Determination of the biaxial strain in the (001) plane at which Ga2AsP (P-4m2) attains a given minimum direct gap

At what biaxial strain in the (001) plane does the minimum direct gap of Ga2AsP (P-4m2) come to 0.759 eV? A result within 0.020 eV is accepted, and each run is made with PBE in VASP. Only a limited set of settings is available for the calculations, namely -1.6, -0.8, 0, +0.8 and +1.6 %.

A starting value of 0.600 eV is obtained at +1.6 %. A result that is too low was obtained at the extreme setting used first. Hence only the settings on the remaining side need be considered. With +0.8 %, the value 0.722 eV is found. The last step went in the right direction but not far enough, so the setting is moved further, to 0 %. This gives 0.804 eV. Between 0 % and +0.8 %, which are neighbours among the available settings, the result passes through 0.759 eV. Neither value is within the tolerance, however. The setting +0.8 % comes closest, giving 0.722 eV. If a straight line is drawn between the two results, the target is met at about +0.44 %.

All runs described above are listed below in the order in which they were carried out.

<table>
<tr><th>strain (%)</th><th>minimum direct gap (eV)</th></tr>
<tr><td>1.6</td><td>0.600</td></tr>
<tr><td>0.8</td><td>0.722</td></tr>
<tr><td>0</td><td>0.804</td></tr>
</table>